# A search among crystals that contain potassium for a wanted value of effective hole mass

The question is which of 10 crystals that contain potassium has an effective hole mass of 0.65 mₑ, within 0.05 mₑ. The effective hole mass was calculated for one candidate at a time, with PBEsol in VASP 6.6.1. The table below gives the band gap of the candidates, taken from earlier calculations.

| candidate | band gap (eV) |
|---|---|
| K4H3F (Pm-3m) | 3.25 |
| KInTe2 (I4/mcm) | 0.91 |
| K2VAgTe4 (Fddd) | 0.56 |
| CsKH2 (P4/mmm) | 1.76 |
| KLaHf2O6 (I-42m) | 4.07 |
| KHf2AsO6 (Amm2) | 3.31 |
| K2LuCuI6 (Fm-3m) | 1.34 |
| KLiSnN2 (P-4m2) | 0.58 |
| K2SnPbO3 (C2) | 1.18 |
| Rb2KBiF6 (Fm-3m) | 4.69 |

As a guide, earlier results for crystals that contain potassium suggest that a larger band gap usually goes with a larger effective hole mass, and candidates are chosen on that basis. Starting with K4H3F, the result is 1.12 mₑ. Since the result is above the target, I chose a crystal with a smaller band gap, namely CsKH2 (1.76 eV), which gave 0.64 mₑ. The result agrees with 0.65 mₑ, which identifies this crystal as the one sought.